**Strain along [100] under uniaxial stress as a route to a target volume per atom in ScGa2InN4 (P-42m)**

To find the strain along [100] under uniaxial stress that brings the volume per atom of ScGa2InN4 (P-42m) to 13.414 Å³ within 0.007 Å³, runs with MACE-MPA-0 in MACE 0.3.16 are made at several settings. Runs could be performed at -2, -1, 0, +1 and +2 % and at no other settings.

At 0 %, the first run yields 13.448 Å³. The value so far was too high. Since stretching a crystal usually gives it more volume, the next run moved to -2 %, which gave 13.376 Å³.

On a straight line through the two latest results, the target falls at about -0.9 %, and the run at -1 %, the nearest available setting, gives 13.411 Å³. Since this is within the tolerance of the target value, the search was complete after three runs.